Using SCAN in GPAW 26.7.0, candidates among 13 crystals with the wurtzite structure are calculated one by one until one has a band gap within 0.10 eV of 1.57 eV. For each candidate, earlier calculations provide the volume per atom:

```
candidate  volume per atom (Å³)
SiGe                      21.27
AlAs                      22.85
ZnS                       19.34
CdSe                      28.54
HgTe                      34.15
CdS                       25.12
SiC                       10.37
BeSe                      17.19
BeO                        6.94
GaN                       11.69
InSb                      34.34
InAs                      28.14
InP                       25.47
```

Since earlier results for crystals with the wurtzite structure mostly pair a larger volume per atom with a smaller band gap, this trend directs the search. Starting with BeO, the result is 8.39 eV. Since the value is too high, the search moves to a larger volume per atom. The choice is InSb (34.34 Å³), which gives 0.00 eV. By a linear estimate from the last two results, the target lies at a volume per atom near 29.21 Å³. Closest among the rest is CdSe, at 28.54 Å³, which gives 1.00 eV. Next comes CdS, whose volume per atom of 25.12 Å³ is nearest to 25.23 Å³, where a straight line through the last two results reaches the target. It gives 1.54 eV. The search therefore ends here, after four runs, with the crystal that reaches 1.57 eV.